Matching a target longitudinal speed of sound within a set of crystals that contain manganese

This search asks which of 12 crystals that contain manganese reaches a longitudinal speed of sound of 8.161 km/s, within 0.200 km/s. The longitudinal speed of sound is computed for a single candidate at each step, with PET-OMat-S in UPET. Earlier work has given us the mean nearest-neighbour distance for all candidates, shown in the following table.

| candidate | mean nearest-neighbour distance (Å) |
|---|---|
| MgMn6Ge5Sn (P-6m2) | 2.5548 |
| Mn6GePb (P4/mmm) | 2.5746 |
| MnCr2Fe (P4/mmm) | 2.4416 |
| TiMnSi2 (P2_1) | 2.3909 |
| MnFe2Ni5Pt4 (Pmmm) | 2.5856 |
| MnPt4 (I4/mmm) | 2.7278 |
| PrMnSO2 (P4/mmm) | 2.2466 |
| MnNi3Pt4 (P4mm) | 2.6062 |
| MnCoB4 (Pmm2) | 1.8712 |
| MnIr5 (Cmmm) | 2.6984 |
| Mn3CoB4 (Pm) | 1.9776 |
| MnFe3Co4B4 (Amm2) | 2.1271 |

Among crystals that contain manganese, a larger mean nearest-neighbour distance has mostly gone with a lower longitudinal speed of sound in earlier results, which helps us decide what to try.

We start with MgMn6Ge5Sn, whose longitudinal speed of sound comes out as 5.210 km/s. Too low. We move to MnFe3Co4B4, whose mean nearest-neighbour distance is smaller at 2.1271 Å, and get 6.911 km/s. Since the result is below the target, we pick a crystal with a smaller mean nearest-neighbour distance, namely MnCoB4 (1.8712 Å). It gives 9.364 km/s. A straight line through the last two results puts the target at a mean nearest-neighbour distance of about 1.9967 Å. Of the crystals left, Mn3CoB4 comes nearest, at 1.9776 Å, and gives 8.248 km/s. That lies close enough to 8.161 km/s, so this is the crystal the search was meant to find.